The aim is a density of 12.984 g/cm³ (tolerance 0.030 g/cm³) for Ni3Pt (Cu3Au type), to be reached by varying the biaxial strain in the (110) plane. Calculations use r2SCAN in the unnamed code. No setting other than -2, -1, 0, +1 and +2 % can be sampled.

The search begins at −2 %, with a result of 13.239 g/cm³. The value obtained so far is too high. It is known that stretching a crystal usually lowers its density, so the search moves to −1 % and obtains 13.102 g/cm³.

A straight line through the last two runs reaches the target at about −0.1 %. The nearest available setting, 0 %, gives 12.963 g/cm³. This lies within the tolerance, and the search ends after three runs.